Calculations at the rigid-ion Morse level with LAMMPS 22 Jul 2025 were used to find the biaxial strain in the (0001) plane for which the density of MnSnO3 (R-3) equals 6.057 g/cm³ to within 0.008 g/cm³. No runs are possible at settings other than -2.25, -1.5, -0.75 and 0 %.

A value of 6.164 g/cm³ resulted from the initial run at -1.5 %. The value obtained so far was too high. Since stretching a crystal usually lowers its density, the search moved to -0.75 %, which gave 6.109 g/cm³. A linear estimate based on the last two results places the target near -0.04 %. The closest available setting is 0 %, at which 6.053 g/cm³ was obtained. This is within the tolerance, and the search was therefore ended.

For reference, the runs discussed above are tabulated below in the order in which they were made.

| strain (%) | density (g/cm³) |
|---|---|
| -1.5 | 6.164 |
| -0.75 | 6.109 |
| 0 | 6.053 |